Finding the share of Ga replaced by In at which Ga3AsP2 (Cc) has the desired Poisson's ratio

Runs with PET-OMat-S in UPET were used to locate the share of Ga replaced by In at which the Poisson's ratio of Ga3AsP2 (Cc) equals 0.259 to within 0.001. Calculations can only be done at 33.3, 66.7, 83.3 and 100 %.

At 83.3 %, the first calculation gives 0.267.

The result lies above the target, so a second point is needed to find the direction. At 100 % the value is 0.268.

Since the result moved the wrong way, the search turns around to 66.7 %. The value there is 0.259.

With this result inside the tolerance, the search is complete after three runs.